**Screening crystals that contain hafnium for a set value of density**

This search runs through 11 crystals that contain hafnium to find a density of 6.47 g/cm³, allowing 0.10 g/cm³. Calculations with LDA in SIESTA 5.4.2 are done for one crystal at a time.

The candidates and their known mean atomic masses are listed here.

```
candidate   structure  mean atomic mass (u)
HfTiPb2O6        I4mm                 73.68
SrHfSb6        P4/mmm                124.58
HfTiPb2O6      P4/mmm                 73.68
CaHfAl2O6      P4/mmm                 36.85
HfTi3Si3Ge         Pm                 59.87
Zr2HfTiO8         P-1                 44.73
BaSrZrHfO6      F-43m                 59.07
Hf2CoPd       Heusler                130.58
Zr3HfSe8         C2/m                 90.33
Li8HfO6           R-3                 22.00
SrHfAl2O6      P4/mmm                 41.61
```

The choice is guided by earlier results for crystals that contain hafnium. In these, a higher mean atomic mass mostly accompanies a higher density. The first candidate is HfTi3Si3Ge. Its density comes out as 6.60 g/cm³. To bring the value down, a candidate with a lower mean atomic mass is taken: BaSrZrHfO6, at 59.07 u. The result is 7.05 g/cm³. The rule of thumb fails for BaSrZrHfO6, whose result moved away from the target. The mean atomic mass is therefore only a partial guide, and the search continues. To bring the value down, a candidate with a lower mean atomic mass is taken: SrHfAl2O6, at 41.61 u. The result is 7.18 g/cm³. The result for SrHfAl2O6 moved away from the target, against the rule of thumb. The mean atomic mass is evidently not all that counts. The search continues. To bring the value down, a candidate with a lower mean atomic mass is taken: CaHfAl2O6, at 36.85 u. The result is 6.53 g/cm³. The target was 6.47 g/cm³. This crystal meets it within the tolerance, so the search stops here.